We look for the pressure at which CdTe (zinc blende) has a mean nearest-neighbour distance of 2.775 Å, within 0.006 Å. The runs use PBEsol in VASP 6.6.1. The calculations are restricted to the settings 0, 2, 4 and 8 GPa.

First run: 0 GPa, result 2.812 Å. The value so far is too high. Since pressure usually brings the atoms closer together, the next run uses 4 GPa. It gives 2.738 Å. From the last two runs, a straight line puts the target near 2.0 GPa. Taking the closest setting, 2 GPa, gives 2.771 Å. The tolerance is met, so no further run is needed.